Calculations with PET-OMAD-S in UPET determine the share of Y replaced by Lu at which the lattice parameter c of YB2 (P6/mmm) comes to 3.761 Å, within 0.003 Å. Runs are available only at 0, 33.3, 66.7 and 100 %.

A first calculation at 33.3 % yields 3.778 Å. Too high, but the direction is not yet known, so the next run is at 66.7 %. It gives 3.776 Å.

Since the target was not yet reached, the search goes further to 100 %, which gives 3.763 Å. This meets the target of 3.761 Å within the tolerance, and the search stops after three runs.